**Pressure required for a target maximum zone-centre phonon frequency without LO shift in InSb (zinc blende)**

The question was at which pressure the maximum zone-centre phonon frequency without LO shift of InSb (zinc blende) reached 175.94 cm⁻¹, within 2.00 cm⁻¹. It was answered with PBE calculations in CP2K. Runs were available for 0, 2, 4 and 8 GPa, and only for these.

A first run was made at 0 GPa. It gave 163.76 cm⁻¹. The value from the first run was too low. That run had used an extreme setting, so all remaining settings lay on one side of it, and 2 GPa came next, giving 175.02 cm⁻¹. Since this met the target within the tolerance, the search was complete after two runs.